Finding the biaxial strain in the (001) plane that gives GeSnO4 (Pnc2) the minimum direct gap I want

The question is at which biaxial strain in the (001) plane the minimum direct gap of GeSnO4 (Pnc2) reaches 1.529 eV, within 0.040 eV, and rev-vdW-DF2 calculations in CP2K are used to find it. The geometries used here come from an earlier relaxation with r2SCAN. Only -3, -1.5, 0, +1.5 and +3 % are available as settings for the runs.

The search begins at +3 %, which gives 0.736 eV. The first run used the setting at the very end of the range, and its result was too low, so the search continued with the settings on the only side left, beginning with 0 %. It gave 1.385 eV. Since the value moved the right way but fell short, −3 % comes next and gives 1.666 eV. A straight line through the last two runs reaches the target at about −1.5 %. The nearest available setting is −1.5 %, which gives 1.555 eV. This is close enough to the target of 1.529 eV, and the search ends after four runs.

Putting the runs together in the order they were made gives the following table.

\begin{tabular}{lr}
\hline
strain (\%) & minimum direct gap (eV) \\
\hline
3 & 0.736 \\
0 & 1.385 \\
-3 & 1.666 \\
-1.5 & 1.555 \\
\hline
\end{tabular}